Finding the pressure at which Cr (bcc) has a desired density

This study addressed the pressure required for a density of 7.996 g/cm³ in Cr (bcc), within 0.010 g/cm³. The density was calculated with PET-OMAD-S using UPET. Only the settings 0, 2, 4, 6 and 8 GPa were available for the calculations.

We started at 0 GPa and obtained 7.778 g/cm³. Because pressure raises the density and the last result was too low, the search proceeded to 2 GPa. This run gave 7.840 g/cm³. The last step went in the right direction but not far enough, so the next run was made further on, at 4 GPa. It gave 7.901 g/cm³. A linear estimate from the last two runs placed the target near 7.1 GPa. The run at 8 GPa, the closest available setting, yielded 8.018 g/cm³. The target lay between the results at 4 GPa and 8 GPa, so the next run was made at 6 GPa, between them. It gave 7.960 g/cm³. Between 6 GPa and 8 GPa, two adjacent settings, the result crossed the target of 7.996 g/cm³ without either value falling within the tolerance. The nearest result, 8.018 g/cm³, was obtained with 8 GPa. By linear interpolation, the target corresponded to about 7.2 GPa.